Goal: find the biaxial strain in the (001) plane at which Ag3Sn (Pmmn) has a maximum zone-centre phonon frequency without LO shift of 168.63 cm⁻¹ within 1.00 cm⁻¹, using PBEsol calculations in the unnamed plane-wave code. Runs are possible only at -2, -1, 0, +1 and +2 %.

A first calculation at 0 % returns 162.04 cm⁻¹.
That is too low, and one run does not show which way to go, so a second run follows at −1 %. It gives 168.27 cm⁻¹.
The target of 168.63 cm⁻¹ is met within the tolerance, and the search is complete after two runs.